Finding the strain along [100] under uniaxial stress that gives BaSrZr2O6 (Pmm2) a chosen band gap

The aim is to find the strain along [100] under uniaxial stress at which BaSrZr2O6 (Pmm2) has a band gap of 6.37 eV, within 0.01 eV. Method: GLLB-SC in GPAW 26.7.0. The structures used here are PBEsol relaxations. Runs are possible only at the following settings: -3, -2, -1 and 0 %.

Starting at 0 % gives 6.33 eV. Starting at the extreme setting left a value that is too low. Every remaining setting lies on one side. The next run uses -1 % and gives 6.37 eV. That result is close enough to 6.37 eV. The search stops after two runs.